## HfFe2 (P6_3/mmc): the biaxial strain in the (0001) plane that gives a chosen in-plane stress

At which biaxial strain in the (0001) plane does the in-plane stress of HfFe2 (P6_3/mmc) come to 2.05 GPa? The tolerance is 0.50 GPa. Runs are done with PET-OMat-S in UPET. Calculations can be done for -2, -1, +1 and +2 % and for no other settings.

At -1 %, the first calculation gives -2.13 GPa. More stretching needs more tensile stress. The value so far is too low. So +2 % is tried next. It gives 4.65 GPa.

Drawing a straight line through the two latest runs points to about +0.8 %. So the next run is at +1 %, which gives 2.26 GPa. The target was 2.05 GPa. This result is within the tolerance. No further runs are needed.

The runs described so far are collected in the table below, first to last.

| strain (%) | in-plane stress (GPa) |
|---|---|
| -1 | -2.13 |
| 2 | 4.65 |
| 1 | 2.26 |